Among 9 crystals of space group R3m that contain oxygen, one with an effective electron mass of 0.612 mₑ, within 0.030 mₑ, is sought. Candidates are calculated one at a time with AM05 in SIESTA.

From earlier calculations, the minimum direct gap of every candidate is already known.

| candidate | minimum direct gap (eV) |
|---|---|
| ScInCdO4 | 1.3 |
| Ca3LaTa3O12 | 3.1 |
| CsClO3 | 4.9 |
| BaTiO3 | 2.7 |
| LaTa3Pb3O12 | 3.0 |
| MgZnO2 | 1.8 |
| Sr2SeSO2 | 0.5 |
| InGaZnO4 | 1.2 |
| AlInO3 | 2.3 |

Earlier results for crystals of space group R3m that contain oxygen show that those with a larger minimum direct gap mostly have a larger effective electron mass, and this guides the choice.

MgZnO2 comes first. Its effective electron mass is 0.244 mₑ. The value falls short, so the next candidate has a larger minimum direct gap: LaTa3Pb3O12 (3.0 eV), giving 0.636 mₑ. This crystal is the one that was looked for, so the search ends here.